### Matching a target mean nearest-neighbour distance within crystals of space group P1

We screened 9 crystals of space group P1 for a mean nearest-neighbour distance of 2.62 Å, within 0.03 Å, by calculating one candidate at a time with PBE in VASP.

For all candidates, the mean atomic mass was available beforehand and is listed below.

```
candidate       mean atomic mass (u)
Pd4AsP3Br4                     76.09
TaVTeSe7                       91.23
Ga5SbAsP3                      63.82
SiGe3C2S2O2                    36.61
Zn3CdHg2S6                     75.17
Li2Sc2SiGe3O12                 27.09
HfSiGe2N4O2                    43.99
Y4Sc2AlInN8                    43.71
Al5GaIn2O12                    31.31
```

Candidates were chosen according to earlier findings for crystals of space group P1, in which a higher mean atomic mass mostly accompanied a larger mean nearest-neighbour distance.

We began with Zn3CdHg2S6, which gave 2.41 Å.

To raise the result, we selected TaVTeSe7, whose mean atomic mass of 91.23 u was higher, and obtained 2.63 Å.

With 2.63 Å, TaVTeSe7 satisfied the target, and the search ended after two runs.